Calculations with PBE in VASP show at which thickness of a film with (11-20) faces the mean nearest-neighbour distance of CoIr (R-3m) comes to 2.4470 Å, within 0.0030 Å. We can compute results at 4, 5.3, 6.7 and 8 Å, and at no other setting.

The first run, at 6.7 Å, gives 2.5073 Å. This is too high. One run does not show which way to go. So a second run is made at 5.3 Å. It gives 2.4825 Å. The step helped but was too small. Going on to 4 Å gives 2.4468 Å. This matches the target within the tolerance, so the search ends after three runs.